The target is a band gap of 3.47 eV (within 0.01 eV) for ZrTi3O8 (Pm). Calculations with r2SCAN+D3(BJ)-ATM in the unnamed plane-wave code locate the required biaxial strain in the (001) plane. All structures had previously been relaxed at the r2SCAN level. Runs are available at -2.4, -1.6, -0.8 and 0 % and at no intermediate values.

At −2.4 %, the initial calculation yields 3.59 eV. An initial calculation at the limit of the range gave a value above the target. Only settings in one direction are therefore left, and −1.6 % follows with 3.53 eV. The linear estimate from the last two runs is about −0.80 %. At −0.8 %, nearest to it, the result is 3.46 eV. Since this matches the target of 3.47 eV within the tolerance, no further runs are needed.